This section searches 11 crystals that contain silicon for a minimum direct gap of 3.929 eV within 0.100 eV, calculating one candidate at a time with revPBE in ABINIT. The geometries on which these values rest were obtained by relaxation with PBE.

For all candidates the mean atomic mass is available in advance. It is listed below.

```
candidate           mean atomic mass (u)
SnSiO4 (P-6m2)                      35.1
SnSiO4 (I4_1/a)                     35.1
SiGe (zinc blende)                  50.4
HfSi2SnO8 (I-4m2)                   40.1
SiGe (wurtzite)                     50.4
SiGe (Imm2)                         50.4
Si4SnC5 (R3m)                       29.1
HfSiO4 (I4_1/a)                     45.1
ZrHfTiSiO8 (I-4m2)                  39.5
Si2Sn (C2/m)                        58.3
SiC (wurtzite)                      20.0
```

Among crystals that contain silicon, a higher mean atomic mass has mostly gone with a smaller minimum direct gap in earlier results, and the choice is made accordingly.

For Si4SnC5, the first candidate, the calculation gives 2.692 eV. The result falls short of the target. The next candidate is therefore SiC, whose mean atomic mass is lower at 20.0 u. Its result is 3.976 eV. Since this crystal matches the target of 3.929 eV, the search concludes with it.